# Biaxial strain in the (001) plane at which Li4ZrTiSi2O10 (P4mm) attains the wanted strain normal to the plane

At which biaxial strain in the (001) plane does the strain normal to the plane of Li4ZrTiSi2O10 (P4mm) come to -1.481 %, within 0.300 %? This is answered by PBEsol calculations carried out in VASP. Runs are restricted to -2.4, -1.2, +1.2 and +2.4 %, and no other settings can be used.

At +2.4 %, a value of -3.104 % is obtained. It is known that a crystal that is stretched in a plane usually gets thinner across it. With the current value too low, -1.2 % was therefore chosen next, and 1.691 % was obtained. The linear estimate based on the last two runs is +1.2 %. Taking the nearest available setting, +1.2 %, yields -1.618 %. This result lies within the tolerance of the target value, so no further runs were made.